Candidates are calculated one after another until one has a band gap of 5.2 eV, within 0.2 eV. The pool holds 15 crystals of space group I4_1md. The method is HSE06 in VASP 6.6.1. The crystal structures had been relaxed beforehand with r2SCAN.

The candidates and their known mean atomic masses are listed below.

| candidate | mean atomic mass (u) |
|---|---|
| SiGeO4 | 27 |
| NbP | 62 |
| WAs | 129 |
| TaS | 107 |
| TiSiO4 | 23 |
| MoPbO4 | 61 |
| In2S3 | 65 |
| NiAsO4 | 33 |
| BaPdTe | 124 |
| Ga2TeSe2 | 85 |
| ScTaO4 | 48 |
| HfSiO4 | 45 |
| Ga2S3 | 47 |
| WSiO4 | 46 |
| RuWO4 | 58 |

The choice of candidate follows a rule for crystals of space group I4_1md. In earlier results, a higher mean atomic mass mostly came with a smaller band gap. First, WSiO4 is calculated. It gives 1.8 eV. This is below the target. The next candidate should have a lower mean atomic mass. The choice is SiGeO4 (27 u), which gives 5.3 eV. This result meets the target of 5.2 eV. The search ends with this crystal.